# Fermi velocity of ZrTaGe2 (Pmm2) as a function of pressure

For ZrTaGe2 (Pmm2), which pressure gives a Fermi velocity of 5.91 ×10⁵ m/s? Within 0.02 ×10⁵ m/s is close enough. Calculations with PBE in CP2K 2026.2 will tell. Runs are only possible at 0, 2.5, 5 and 10 GPa.

A first calculation at 5 GPa gives 5.76 ×10⁵ m/s. That is too low. One run cannot show which way to go, so we try a second setting, at 0 GPa. It gives 5.58 ×10⁵ m/s. A linear estimate from the last two points puts the target near 9.2 GPa. We run at 10 GPa, the closest setting on offer, and get 5.91 ×10⁵ m/s. This is within the tolerance, so the search ends.